Search among crystals of three elements for a target formation energy

The aim was to find, among 11 crystals of three elements, one whose formation energy is -0.5534 eV/atom to within 0.0400 eV/atom. I used PBEsol in Quantum ESPRESSO and calculated one candidate at a time.

I start from the mean nearest-neighbour distances obtained in earlier calculations, which the table below gives for each candidate.

| candidate | structure | mean nearest-neighbour distance (Å) |
|---|---|---|
| KClO3 | P2_1/m | 1.76 |
| HfZnN2 | R-3m | 2.21 |
| Ru2SiO | P-6m2 | 2.30 |
| SrCa6Pb | P4/mmm | 3.59 |
| NaCuO2 | Cmcm | 1.95 |
| Ta2RuN3 | P-6 | 2.05 |
| TaMoN2 | P-6 | 2.05 |
| Si3Sn2Pb3 | R3m | 2.71 |
| LaFeO3 | P3m1 | 2.11 |
| NbCrN2 | P-6m2 | 2.09 |
| Ti2AlMo | Heusler | 2.72 |

For crystals of three elements, earlier results indicate that a larger mean nearest-neighbour distance mostly goes with a higher formation energy, and I chose the candidates with this in mind.

I started with Ru2SiO, which gives -0.2526 eV/atom. That is too high, so I turned next to a crystal with a smaller mean nearest-neighbour distance: Ta2RuN3, whose mean nearest-neighbour distance is 2.05 Å. It gives -0.5497 eV/atom. This is the crystal sought, with a value that matches -0.5534 eV/atom within the tolerance.